### Pressure as a control on the maximum zone-centre phonon frequency without LO shift of NaSbF6 (Fm-3m)

For NaSbF6 (Fm-3m), the question is which pressure yields a maximum zone-centre phonon frequency without LO shift of 649 cm⁻¹ within 4 cm⁻¹. Calculations with PBEsol, carried out in Quantum ESPRESSO 7.5, provide the answer. Calculations are available only at the following settings: 0, 1.5, 3 and 6 GPa.

The first run, at 0 GPa, gives 628 cm⁻¹.

A value that is too low at the very end of the range leaves only one direction open. The search accordingly moves to 1.5 GPa, where the result is 647 cm⁻¹. With the result now inside the tolerance, the search ends. It required two runs in all.